The density of SiC (P3m1) as a function of biaxial strain in the (10-10) plane

To establish the biaxial strain in the (10-10) plane that gives SiC (P3m1) a density of 3.22 g/cm³, within 0.01 g/cm³, a series of PET-MAD-S 1.6 calculations is run in UPET. Calculations are available only at -2.4, -1.2, 0, +1.2 and +2.4 %.

The first run, at +1.2 %, gives 3.15 g/cm³.

The value obtained so far is too low. Since stretching a crystal usually lowers its density, the next setting is 0 %, which gives 3.22 g/cm³.

The value is thus close enough to the target of 3.22 g/cm³, and the search concludes.